Finding a crystal with a chosen electronic permittivity among crystals that contain chlorine

Among 9 crystals that contain chlorine, one with an electronic permittivity of 3.8 is wanted, to within 0.1. The electronic permittivity is obtained for each candidate in turn with PBEsol, using the unnamed code.

Previous calculations give the minimum direct gap for each of the candidates. These values are set out in the table that follows.

```json
[
  {"candidate": "Cs2Ag4IBrCl4 (Pm)", "minimum direct gap (eV)": 2.1},
  {"candidate": "KIn2Cl3 (Immm)", "minimum direct gap (eV)": 2.0},
  {"candidate": "Cs4HfGeCl12 (R-3m)", "minimum direct gap (eV)": 2.6},
  {"candidate": "Ba4ClF7 (Pm)", "minimum direct gap (eV)": 6.0},
  {"candidate": "Ca5Br8Cl2 (P4/n)", "minimum direct gap (eV)": 4.3},
  {"candidate": "MgCl2 (rutile)", "minimum direct gap (eV)": 4.5},
  {"candidate": "KAg2Cl3 (Immm)", "minimum direct gap (eV)": 1.5},
  {"candidate": "AgCl (rock salt)", "minimum direct gap (eV)": 3.1},
  {"candidate": "K2BrCl (P4/mmm)", "minimum direct gap (eV)": 4.6}
]
```

Among crystals that contain chlorine, a larger minimum direct gap has mostly gone with a lower electronic permittivity in earlier results, and the choice of candidates is guided by this.

1. The first candidate is MgCl2, with an electronic permittivity of 3.1.
2. The result is below the target, which points to a crystal with a smaller minimum direct gap. AgCl, whose minimum direct gap is 3.1 eV, gives 5.5.
3. Joining the last two results by a straight line gives a minimum direct gap of about 4.1 eV for the target. Ca5Br8Cl2, with 4.3 eV, is the closest of those remaining and gives 3.8.

This is the crystal sought, as its value is close enough to 3.8.